This memo describes a search among 15 crystals that contain lutetium for one with an elastic constant C12 of 89.5 GPa, within 4.0 GPa. Candidates are calculated one by one with PET-OMAD-S in UPET. The candidates and their volume per atom, as obtained in earlier calculations, are listed in the table below.

```
candidate              volume per atom (Å³)
LuYGaN3 (P3m1)                         12.1
LuZn (CsCl type)                       20.1
LuYIn6 (P4/mmm)                        23.5
LuMg6Hf (P-6m2)                        22.3
LuMgAlC2 (P-4m2)                       14.8
LuNiSb (half-Heusler)                  19.9
Lu4Ag2AuRu (R-3m)                      20.5
KLuS2 (R-3m)                           24.1
LuTe (rock salt)                       27.1
LuRu (CsCl type)                       17.8
LuMg3 (Cu3Au type)                     23.8
Lu3ZrTe4 (Pm-3m)                       26.4
LuRu2Si2 (I4/mmm)                      15.9
RbLuS2 (R-3m)                          25.4
Ba3Lu2S6 (I4/mmm)                      28.2
```

Within crystals that contain lutetium, earlier results show a lower elastic constant C12 for most of those with a larger volume per atom. This serves as a guide in choosing among the candidates.

The initial candidate is LuTe, which gives 26.3 GPa.

Since the result falls short of the target, the next candidate should have a smaller volume per atom. This is LuNiSb (19.9 Å³), which gives 58.0 GPa.

Drawing a straight line through the two most recent results gives a volume per atom of roughly 12.7 Å³. Among those left, LuYGaN3 (12.1 Å³) is nearest and yields 151.6 GPa.

A straight line through the last two results puts the target at a volume per atom of about 17.3 Å³. Of the remaining candidates, LuRu comes nearest (17.8 Å³), and it gives 87.9 GPa.

This is the crystal that was sought, and the search ends.